# Finding the share of Si replaced by Pb that gives Si3GeSnC3 (Pmm2) a chosen lattice parameter b

At what share of Si replaced by Pb does the lattice parameter b of Si3GeSnC3 (Pmm2) come to 6.82 Å, within 0.06 Å? I answered this with PBEsol calculations in VASP 6.6.1. Because the available runs cover just 0, 33.3, 66.7 and 100 %, the question can only be answered to the resolution of these settings.

I started at 100 %, which gives 8.05 Å. The first run used the setting at one end of the available range, and the value it gave was too high. This meant that only the settings on one side of it were left to try, so the next run used 33.3 %, which gave 7.05 Å.

The change was in the right direction but too small, so a run was made further along at 0 %, giving 6.80 Å. Since this is within the tolerance, the search stopped at this point, having taken three runs. If the runs are interpolated, a value of exactly 6.82 Å would occur at roughly 2.7 %.